## Selection from sheets that contain tellurium for a given work function

12 sheets that contain tellurium are candidates. Target work function: 4.624 eV, within 0.030 eV. Each is calculated in turn with r2SCAN+rVV10 in VASP 6.6.1.

From earlier calculations, the candidates have the following mean nearest-neighbour distances.

```
candidate           form  mean nearest-neighbour distance (Å)
Ti2Te2C         2 layers                               2.3798
SnTeSe      single layer                               2.8115
ZrHfTe2S2       2 layers                               2.6528
TaTe2       single layer                               2.8006
In2GeTe4    single layer                               2.9024
HfTaTe2S2   single layer                               2.5968
ZrHfSn2Te8  single layer                               2.8967
GeTeSe      single layer                               2.6518
NbWTe4      single layer                               2.7401
PtTe            4 layers                               2.6031
WTeSe       single layer                               2.6096
HfTeSe      single layer                               2.7382
```

Earlier results for sheets that contain tellurium show that those with a larger mean nearest-neighbour distance mostly have a larger work function. This guides the choice.

Start with HfTaTe2S2. Its work function is 4.678 eV. The result is too high, so Ti2Te2C follows, its mean nearest-neighbour distance smaller at 2.3798 Å. Result 4.638 eV. This crystal lies within tolerance of the target, and the search is complete.